The search covers 10 crystals that contain sulfur and stops at one whose mean nearest-neighbour distance is 2.3875 Å, within 0.0200 Å. Calculations use r2SCAN+D3(BJ) in VASP, one candidate per run.

The known mean atomic mass of the candidates is as follows.

| candidate | structure | mean atomic mass (u) |
|---|---|---|
| In8Se7S | R3m | 94.0 |
| ScTaS6 | Pm | 52.3 |
| BiS | P-3m1 | 120.5 |
| SnTeS | P6_3mc | 92.8 |
| Nb2PdS6 | C2/m | 53.8 |
| PtSn2Se5S | Cm | 95.5 |
| Nb2W2Se7S | Pm | 94.9 |
| Zr4Se5S3 | Cm | 71.3 |
| Bi3SbTe4S2 | Cm | 132.3 |
| W2Se3S | Pmn2_1 | 106.1 |

Earlier results for crystals that contain sulfur show that those with a higher mean atomic mass mostly have a larger mean nearest-neighbour distance. The search uses this to choose the next candidate.

The first run, for Bi3SbTe4S2, yields a mean nearest-neighbour distance of 2.9349 Å. The result is too high, so the next candidate has a lower mean atomic mass: Nb2PdS6, with 53.8 u. It gives 2.3971 Å. The value meets the target 2.3875 Å within the tolerance, so this crystal is the result of the search.